### A search among crystals of space group P2_1/m for a given transverse speed of sound: progress report

This search covers 10 crystals of space group P2_1/m. The aim is a transverse speed of sound of 2.27 km/s, with a tolerance of 0.05 km/s, and the transverse speed of sound is computed with PET-MAD-S 1.6 in UPET for one candidate at a time. For each candidate, the volume per atom is known from previous calculations, as listed below.

```
candidate  volume per atom (Å³)
NbMoTe3                    24.6
GeSn2N4                    15.3
Zr2HfN3                    12.0
In6Se7                     26.3
PdPtSi2                    15.0
SiSn2N4                    14.5
CaPbF4                     14.3
Ti2AlCu                    15.2
SrSeO3                     15.3
PdPtSiGe                   15.7
```

A useful guide comes from earlier results for crystals of space group P2_1/m: where the volume per atom is larger, the transverse speed of sound is mostly lower.

For the first candidate, In6Se7, the result is 1.78 km/s. The target lies higher, so we went to a crystal with a smaller volume per atom: NbMoTe3, at 24.6 Å³, which gives 2.04 km/s. The result is below the target, which points to a crystal with a smaller volume per atom. Next is PdPtSiGe (15.7 Å³), giving 2.38 km/s. The search has ended without a match. Taken together, the results so far and the rule that guided the search place the wanted crystal at volume per atom between 15.7 Å³ and 24.6 Å³, but none of the untried candidates falls in that range. The nearest result came from PdPtSiGe, at 2.38 km/s.